# Screening of films with (110) faces for a chosen ionisation energy

Among 13 films with (110) faces, I searched for one whose ionisation energy is 5.80 eV to within 0.09 eV. Each candidate was calculated separately with HSE06 in VASP. Before these calculations, I relaxed all structures with PBE. The band gap of each candidate is known from earlier calculations and is listed below.

| candidate | crystal structure | film | band gap (eV) |
|---|---|---|---|
| HfSiTe4(110) | Cmc2_1 | 3.8 Å | 2.2 |
| BaS(110) | rock salt | 9.1 Å | 3.1 |
| GaP(110) | zinc blende | 7.8 Å | 2.0 |
| YScN2(110) | P4/mmm | 21.3 Å | 1.0 |
| GeSe2(110) | I-42d | 12.8 Å | 2.4 |
| Al2SbP(110) | – | 8 Å, Sb at the surface | 0.8 |
| CuInS2(110) | I-42d | 3.9 Å | 2.3 |
| Si(110) | diamond | 9.7 Å, H-capped | 1.7 |
| SiCO4(110) | C222_1 | 13.5 Å | 5.1 |
| AlAs(110) | zinc blende | 6.1 Å | 0.9 |
| KCl(110) | rock salt | 15.8 Å | 5.5 |
| CaSe(110) | rock salt | 10.5 Å | 2.6 |
| Li2S(110) | antifluorite | 4.0 Å | 4.4 |

I guide the choice by a trend seen in earlier results for films with (110) faces: those with a larger band gap mostly have a higher ionisation energy.

I began with GeSe2(110), whose ionisation energy I calculated as 6.81 eV. To bring the value down, I picked Si(110), with a smaller band gap (1.7 eV), and got 5.13 eV. By a linear estimate from the last two results, the target corresponds to a band gap near 2.0 eV. The closest candidate left is GaP(110), at 2.0 eV. It gave 5.83 eV. That matches the target of 5.80 eV within the tolerance, so this is the crystal I was after.